# Searching crystals that contain zinc for a chosen shear modulus

The question is which of 10 crystals that contain zinc has a shear modulus of 26 GPa, within 2 GPa. We calculate the shear modulus one candidate at a time, with PBEsol in VASP 6.6.1. The following table lists the volume per atom for each candidate, taken from earlier calculations.

```
candidate           volume per atom (Å³)
ZnCdSe2 (Cm)                        25.2
Zn3Ni2Cu (P4/mmm)                   11.8
Zn4TeSeS2 (P-42m)                   22.1
Mg3Zn2O5 (C2/m)                      9.5
Mg2ZnCdTe4 (Cm)                     32.2
Mg3Zn2CdTe6 (P31m)                  31.6
ZnIn2Se4 (P-42m)                    26.6
ZnCdF4 (Cmmm)                       13.5
Zn3CdS4 (Cm)                        20.6
HfZn (CsCl type)                    17.2
```

In earlier results for crystals that contain zinc, the volume per atom and the shear modulus mostly move in opposite directions: a larger volume per atom tends to come with a lower shear modulus. This informs which candidate we take.

The search begins with Mg2ZnCdTe4, whose shear modulus turns out to be 14 GPa. Since the value is too low, we pick a candidate with a smaller volume per atom. That is ZnIn2Se4, at 26.6 Å³, which yields 20 GPa. If we draw a straight line through the last two results, the target falls at a volume per atom of roughly 21.0 Å³. The closest candidate left is Zn3CdS4, at 20.6 Å³, which yields 28 GPa. With this crystal the target of 26 GPa is met, and the search ends after three runs.